Which of 10 crystals of space group P3m1 that contain selenium has a minimum direct gap of 0.67 eV, within 0.03 eV? We calculate the minimum direct gap for one candidate at a time, with r2SCAN in VASP. Before these calculations, the structures had been relaxed with PBE. Here are the candidates with their mean atomic mass, which is already known.

| candidate | mean atomic mass (u) |
|---|---|
| Ca2Zn2SeS3 | 48 |
| ZnCd5SeS5 | 72 |
| Hg2PbSeS2 | 125 |
| ZnCdTeSe | 96 |
| Cd2TeSe | 108 |
| Ge2SnTe2Se | 100 |
| Zn3TeSeS | 72 |
| BeCdTeSe | 82 |
| Cd2HgSeS2 | 95 |
| SnPb2Se2S | 121 |

For crystals of space group P3m1 that contain selenium, earlier results point one way. When the mean atomic mass is higher, the minimum direct gap is mostly smaller. That helps decide which candidate to try.

First up is SnPb2Se2S, with a minimum direct gap of 0.38 eV. That is too low. So the next crystal should have a lower mean atomic mass. We pick Cd2TeSe, with 108 u. It gives 0.61 eV. Draw a straight line through the last two points. It reaches the target at a mean atomic mass of roughly 105 u. Ge2SnTe2Se, at 100 u, is the closest match left. It gives 0.66 eV. That is close enough to 0.67 eV. The search among the crystals ends here.